There are 14 crystals that contain tin to choose from. We look for one with a mean nearest-neighbour distance of 1.99 Å, within 0.03 Å, calculating one candidate at a time with LDA in VASP. The candidates and their known mean atomic masses appear in the table.

```
candidate           mean atomic mass (u)
GeSn3O8 (Immm)                     46.40
Si3Sn2Pb2C3 (R3m)                  77.21
SnSiO3 (Amm2)                      38.96
Ru2SnPbO6 (R3)                     62.40
SiSn (zinc blende)                 73.40
SiSnTe2S2 (Pm)                     77.69
MgCdSn2O4 (P4mm)                   54.77
Sr2SnPbO6 (Fm-3m)                  59.71
Ni2AuSn (F-43m)                   108.27
ZrGe2SnO6 (R3m)                    45.12
CoSn (P6/mmm)                      88.82
SiSn (rock salt)                   73.40
SrGaSnH (P3m1)                     69.27
Ba2SrSn3O9 (P-3m1)                 57.49
```

Earlier results for crystals that contain tin show that those with a higher mean atomic mass mostly have a larger mean nearest-neighbour distance. This trend guides the choice of the next candidate.

We begin with SrGaSnH, which gives 2.15 Å. This is too high, so a crystal with a lower mean atomic mass comes next. It is Ba2SrSn3O9, with a mean atomic mass of 57.49 u, and it gives 2.20 Å. With Ba2SrSn3O9, the search moves away from the target. The mean atomic mass clearly does not account for everything. We proceed nonetheless. The next candidate, ZrGe2SnO6, has a lower mean atomic mass of 45.12 u, since the last result was too high. It gives 2.00 Å. This meets the target of 1.99 Å within the tolerance. The crystal sought has been found after three runs.